Which of 10 films that contain fluorine has an ionisation energy of 3.637 eV, within 0.100 eV? The ionisation energy is calculated for one candidate at a time. The calculations use r2SCAN in VASP 6.6.1.

We start from known values. Earlier calculations give the mean nearest-neighbour distance of all candidates, listed here.

```
candidate      crystal structure    film  mean nearest-neighbour distance (Å)
NaF(001)               rock salt  11.4 Å                               2.2828
NaBiF4(11-20)               R-3m   4.0 Å                               2.1970
BaCdSbF(100)              P4/nmm   4.6 Å                               2.6688
CaF2(010)                 Pmc2_1   4.2 Å                               2.1930
NaMoF6(001)                Fm-3m   4.2 Å                               1.9277
BaCdAsF(100)              P4/nmm   6.6 Å                               2.6089
SrAgSF(100)               P4/nmm   8.1 Å                               2.4642
SrF2(110)               fluorite  16.3 Å                               2.4729
BaSrF4(100)               P4/nmm   8.4 Å                               2.5025
PbF2(010)                   Pnma   9.6 Å                               2.3782
```

Earlier results for films that contain fluorine show a trend. Those with a larger mean nearest-neighbour distance mostly have a lower ionisation energy. This guides the choice.

First comes NaBiF4(11-20). Its result is 7.036 eV. The value is too high. The next crystal, BaCdSbF(100), has a larger mean nearest-neighbour distance: 2.6688 Å. It gives 3.655 eV. This crystal meets the target of 3.637 eV. The search is complete.